The aim is to find the pressure that brings the maximum zone-centre phonon frequency without LO shift of Si5Ge (Pmma) to 516.21 cm⁻¹, to within 1.00 cm⁻¹. Each run is a calculation with r2SCAN in GPAW 26.7.0. Calculations are available only at 0, 1.5, 3 and 4.5 GPa.

Starting at 3 GPa, the result is 524.09 cm⁻¹. As the value exceeds the target and the direction is not yet known, the next run is at 4.5 GPa. It gives 531.86 cm⁻¹. The last two runs, joined by a straight line, point to about 1.5 GPa. The nearest setting on offer is 1.5 GPa. It gives 515.95 cm⁻¹. The search ends at 1.5 GPa, where the value of 515.95 cm⁻¹ meets the target, after three runs.